The volume per atom of Li6BiP (P-6m2) should come to 17.778 Å³, within 0.050 Å³. The biaxial strain in the (0001) plane that achieves this is sought with PBEsol in SIESTA 5.4.2. The available settings are -1.5, -0.75, 0, +0.75 and +1.5 %, and nothing in between can be run.

The first run, at +1.5 %, gives 18.331 Å³.

So far the result is too high, and stretching a crystal usually gives it more volume. That points to 0 %, which gives 17.798 Å³.

Close enough to 17.778 Å³. The search stops after two runs.